**Locating a prescribed band gap among crystals of three elements**

Task: among 12 crystals of three elements, find one with a band gap of 1.727 eV (tolerance 0.100 eV). Method: r2SCAN, in the unnamed code, one candidate per run. Before these calculations, the structures had been relaxed with PBE. Each candidate, with its mean atomic mass, which is already known:

| candidate | structure | mean atomic mass (u) |
|---|---|---|
| BaSnO3 | cubic perovskite | 60.81 |
| Li2PdO2 | C2 | 30.46 |
| Al7Co4Ag3 | P3m1 | 53.44 |
| Hf2CN | C2/m | 95.75 |
| Mg3Zn2O5 | Immm | 28.37 |
| MnBiO3 | R3 | 62.38 |
| Ni2SiGe | P2_1/m | 54.53 |
| In2CN | R-3m | 63.91 |
| LiAgF2 | I-42d | 38.20 |
| Al5Ni3Cu2 | C2/m | 43.81 |
| AlInO3 | R3m | 37.96 |
| MgZn3O4 | Cm | 35.56 |

Earlier results for crystals of three elements show that those with a higher mean atomic mass mostly have a smaller band gap. This guides the choice among the candidates.

First, BaSnO3. Result: 1.162 eV. Too low, so a crystal with a lower mean atomic mass is next: Al7Co4Ag3, with mean atomic mass 53.44 u. It gives 0.000 eV. With Al7Co4Ag3, the result moved away from the target. The rule of thumb fails here, so mean atomic mass is not the only factor. The search continues. Since the last result is too low, the next candidate has a lower mean atomic mass: Mg3Zn2O5, at 28.37 u, giving 3.171 eV. Estimate (straight line, last two results): mean atomic mass of 39.79 u. Remaining candidate closest to it: LiAgF2, 38.20 u. Result: 1.782 eV. This meets the target of 1.727 eV, so the search ends with this crystal.